## Tuning the minimum direct gap of AlAgTeSe (Cc) by biaxial strain in the (001) plane

The aim was to find the biaxial strain in the (001) plane at which AlAgTeSe (Cc) has a minimum direct gap of 1.97 eV, to within 0.01 eV, using HSE06@PBE calculations in GPAW. The geometries used here come from earlier relaxations with PBE. The available runs are restricted to -3.6, -2.4, -1.2 and 0 %, and intermediate settings were not computed.

The first run, at 0 %, gives 1.91 eV. With the first run at an extreme setting giving too low a value, there was only one way to go, and −2.4 % was run next, giving 1.97 eV. This lies within the tolerance around the target of 1.97 eV, so the search ends after two runs.